The question addressed by these PBEsol calculations in VASP 6.6.1 is at which biaxial strain in the (11-20) plane the density of AlInO3 (R3c) equals 5.93 g/cm³, within a tolerance of 0.02 g/cm³. Runs can be performed at 0, +1.5, +3 and +4.5 %, and at no settings in between.

At +4.5 %, the first calculation gives a value of 5.82 g/cm³.

At this point the result is too low. It is known that stretching a crystal usually lowers its density. This points the search toward +3 %, where the value is 5.93 g/cm³. Since this falls within the tolerance, the search is finished.